The question is at which biaxial strain in the (110) plane the Fermi velocity of CdTe (rock salt) reaches 5.75 ×10⁵ m/s, within 0.01 ×10⁵ m/s. I answered it with PBEsol calculations in VASP. Runs are limited to -1.5, -0.75, 0, +0.75 and +1.5 %, and no other settings are available.

I started at 0 % and got 5.90 ×10⁵ m/s. That's too high, and from one run there's no telling which way to go, so the second run is at -1.5 %. It gives 5.97 ×10⁵ m/s. Since the step went the wrong way, I tried +0.75 % on the other side instead, which gives 5.82 ×10⁵ m/s. A straight line through the last two runs hits the target at about +1.80 %. The nearest setting available is +1.5 %, which gives 5.76 ×10⁵ m/s. Good enough, as it's inside the tolerance, and the search ends there.

The table below gathers every run from the steps above, in chronological order.

```
strain (%),mean Fermi velocity (×10⁵ m/s)
0,5.90
-1.5,5.97
0.75,5.82
1.5,5.76
```